**Which of the crystals of space group P4mm that contain tin comes closest to the wanted volume per atom**

Candidates from a set of 12 crystals of space group P4mm that contain tin are calculated in turn, with PBEsol in GPAW, until one has a volume per atom within 0.8 Å³ of 17.5 Å³. For all candidates, the mean atomic mass is known in advance. The values are as follows.

```
candidate     mean atomic mass (u)
Ge2Sn2Te2SeS                  93.6
In4Ni3Sn                      94.3
In5Ag2Sn                     113.6
BaSn2AsP                      96.1
BaSrTaSnO6                    62.1
InCuSn                        99.0
Ti2Ga2GeSn                    71.1
In5CuAgSn                    108.0
In4Cu3Sn                      96.1
KSnO3                         41.2
Ca2TiSnO6                     34.3
CaSc2Sn2                      73.5
```

For crystals of space group P4mm that contain tin, earlier results indicate that the volume per atom is mostly larger where the mean atomic mass is higher. This serves as a guide. The first candidate is BaSrTaSnO6. Its volume per atom comes out as 13.9 Å³. This is too low, so a crystal with a higher mean atomic mass is next: CaSc2Sn2, with 73.5 u. It gives 33.9 Å³. The last two results, taken on a straight line, point to a mean atomic mass near 64.2 u. The next candidate is therefore Ti2Ga2GeSn, at 71.1 u, which gives 17.6 Å³. The search is complete. This crystal is the one that was looked for.